### How the pressure controls the lattice parameter c of MgTiO3 (P4mm)

In this exercise we ask at which pressure the lattice parameter c of MgTiO3 (P4mm) reaches 4.16 Å, within 0.02 Å. We answer the question with LDA calculations in GPAW 26.7.0. The set of possible settings is fixed: runs can be made at 0, 5, 10 and 15 GPa, but not at any other value.

The first calculation, at 0 GPa, yields 4.36 Å. Since the value is too high and pressure usually shortens the lattice parameters, there is no need to test settings on the other side. The next run, at 10 GPa, produces 4.04 Å. Fitting a straight line through the last two runs, we expect the target at about 6.2 GPa, so the next run is at 5 GPa, the nearest possible setting. It gives 4.15 Å. The result is within the accepted tolerance, so we can stop.